So we have 12 crystals with the fcc structure to pick from. Target elastic constant C12: 146.16 GPa, tolerance 9.00 GPa. Calculations are r2SCAN in VASP, one crystal at a time. We already know the volume per atom of each candidate from earlier calculations. Here they are.

```
candidate	volume per atom (Å³)
Tc	14.2
Pm	34.5
Mg	22.5
Ir	14.3
Ru	13.6
Sn	27.4
Ga	17.9
Au	17.6
Rh	13.8
Y	33.2
Yb	39.1
Pt	15.3
```

Here is a useful trend. Among crystals with the fcc structure, when the volume per atom is larger, the elastic constant C12 is mostly lower. Earlier results show this. We follow it.

We start with Sn. Its elastic constant C12 comes out at 52.48 GPa. Below target. Next is Ga, whose volume per atom is smaller, at 17.9 Å³. We get 59.21 GPa. The value is too low, so we move to a smaller volume per atom. We take Ru (13.6 Å³) and get 247.84 GPa. Linear estimate: a volume per atom of about 15.9 Å³. Closest remaining: Pt, at 15.3 Å³. Value: 243.43 GPa. Too high. So next we want a larger volume per atom. That's Au, at 17.6 Å³. It gives 148.78 GPa. That matches 146.16 GPa. This is the one. It took five runs.